Matching a target effective electron mass within a set of crystals of space group R3m

The question here is which of 12 crystals of space group R3m has an effective electron mass of 0.393 mₑ, within 0.030 mₑ, where the effective electron mass is calculated with PBEsol in Quantum ESPRESSO 7.5 one candidate at a time.

We start from the band gap of each candidate, which earlier calculations provide, as shown in the following table.

| candidate | band gap (eV) |
|---|---|
| ZnAlAsSe | 1.3 |
| Zn3BeTe4 | 1.6 |
| HfSnO3 | 2.7 |
| Zn2Cd3Se2S3 | 1.0 |
| Zn3Be2SeS4 | 2.7 |
| CaTiO2F2 | 2.8 |
| Zn5Cd2Te7 | 0.8 |
| Tl3SbSe3 | 0.8 |
| AlBiO3 | 2.5 |
| Sr2ClF3 | 5.9 |
| CsBrO3 | 3.9 |
| ZrHfSn2O6 | 2.6 |

Among crystals of space group R3m, a larger band gap has mostly gone together with a larger effective electron mass in earlier results. We use this to choose the next candidate.

The first candidate is Zn3BeTe4, and its effective electron mass comes out as 0.114 mₑ.

Below target. A candidate with a larger band gap is taken: AlBiO3, band gap = 2.5 eV, giving 0.293 mₑ.

The linear estimate from the last two results is a band gap of about 3.0 eV, so we take CaTiO2F2, whose band gap of 2.8 eV is nearest among those left. It gives 4.035 mₑ.

The target lies below this value. The next crystal should have a smaller band gap, and HfSnO3, at 2.7 eV, is chosen. Its result is 0.379 mₑ.

With this result the search is complete, as this crystal is the one we set out to find.